To find the pressure at which Si4SnC5 (P3m1) has a mean nearest-neighbour distance of 1.886 Å (within 0.001 Å), calculations were run with PET-OMAD-S using UPET 0.3.1. Calculations exist at 0, 1.5, 3 and 6 GPa. Settings in between were not run.

The search starts at 1.5 GPa, where the result is 1.898 Å. So far the value is too high. It is known that pressure usually brings the atoms closer together. This points to 3 GPa as the next setting, and the run there gives 1.894 Å.

A linear estimate from the last two runs gives about 6.0 GPa. The next run is therefore at 6 GPa, the nearest available setting, and the result is 1.886 Å. The result is within the tolerance, so the search stops here.